The pressure that gives ReMoS6 (P4/m) a chosen lattice parameter a

For ReMoS6 (P4/m), the lattice parameter a depends on pressure. The aim is a value of 5.976 Å, within 0.006 Å. The calculations are done with PBE in CP2K 2026.2. The settings at which a calculation may be performed are restricted to 0, 2, 4, 6 and 8 GPa.

At 6 GPa, the first run yields 5.918 Å. So far the result was too low. It is known that pressure usually shortens the lattice parameters. That pointed to 4 GPa as the next setting. The run gave 5.947 Å. The last two runs give a straight line. That line hits the target at roughly 2.0 GPa. So the next run is at 2 GPa. It yields 5.978 Å. The value is close enough to the target. No further runs are needed.